# Finding the biaxial strain in the (001) plane at which BaTiO3 (P4mm) has a desired minimum direct gap

Calculations with PBEsol in FLEUR MaX-R8.1 were used to locate the biaxial strain in the (001) plane at which the minimum direct gap of BaTiO3 (P4mm) came to 2.02 eV, within 0.02 eV. Only the settings -1.5, -0.75, 0, +0.75 and +1.5 % were available for the calculations.

The starting point was 0 %, with a result of 2.18 eV. With the value above the target and only one run available, the direction was unknown. A second run at -0.75 % gave 2.27 eV. A straight line through the last two runs reached the target at about +1.33 %. The nearest available setting, +1.5 %, gave 2.02 eV. This value fell within the tolerance, so the search was concluded after three runs.